The search covers 11 crystals of space group Pnnm, looking for a minimum direct gap of 4.1 eV within 0.2 eV, and each candidate is calculated individually with r2SCAN in VASP 6.6.1.

The candidates and their formation energies, as obtained in earlier calculations, are as follows:

```
candidate,formation energy (eV/atom)
MgB2C2,-0.2773
LaAuTe2,-1.1512
MgNb2S4,-1.4579
OsSb2,-0.0838
LaAuO2,-2.2957
CaF2,-4.1738
OsP2,-0.6075
OsAs2,-0.3048
CaCl2,-2.7194
SiC,0.0647
CdCl2,-1.3260
```

The choice of candidates is guided by earlier results for crystals of space group Pnnm, in which a higher formation energy has mostly gone together with a smaller minimum direct gap. The first candidate is CaCl2, and its minimum direct gap comes out at 6.1 eV. As the result lies above the target, the search continues with MgNb2S4, where the formation energy is higher at -1.4579 eV/atom, and obtains 1.1 eV. A linear estimate from the last two results points to a formation energy of roughly -2.2148 eV/atom. The nearest remaining crystal is LaAuO2 (-2.2957 eV/atom), and its result is 2.6 eV. Going by the results so far and the rule that guided the search, the crystal we want should have a formation energy somewhere between -2.7194 eV/atom and -2.2957 eV/atom, but none of the candidates still untried falls in that range. The closest result came from LaAuO2, at 2.6 eV, so this is where the search ends after three runs.